# Searching crystals that contain cadmium for a target band gap

Target: a band gap of 1.914 eV ± 0.080 eV, among 9 crystals that contain cadmium. Each band gap is calculated individually with RPBE+D3 in GPAW. Structures come from an earlier relaxation with PBEsol.

The table below lists the known mean atomic mass for every candidate.

\begin{tabular}{lrr}
\hline
candidate & structure & mean atomic mass (u) \\
\hline
Zn5CdO6 & R3 & 44.61 \\
Mg3CdO4 & Amm2 & 31.17 \\
CdCu2SiTe4 & I-42m & 97.25 \\
CdCuO2 & P3m1 & 51.99 \\
Cd2AsBr & P3m1 & 94.91 \\
CdHg2Te2S & Imm2 & 133.47 \\
Mg2Cd4Te3Se3 & P3m1 & 93.16 \\
CdZnS2 & R3m & 60.48 \\
Na2CdCl4 & Pbam & 42.88 \\
\hline
\end{tabular}

Earlier results for crystals that contain cadmium show that those with a higher mean atomic mass mostly have a smaller band gap. This guides the choice of the next candidate.

For CdCu2SiTe4, the first candidate, the calculated band gap is 0.465 eV.

The result is below the target. We move to a lower mean atomic mass and try CdCuO2 (51.99 u), which gives 0.000 eV.

For CdCuO2, the result moved the wrong way. The mean atomic mass is evidently not the only factor. Since the value is too low, we choose Mg3CdO4, whose mean atomic mass is lower at 31.17 u. The result is 1.940 eV.

This crystal matches the target of 1.914 eV, and the search ends after three runs.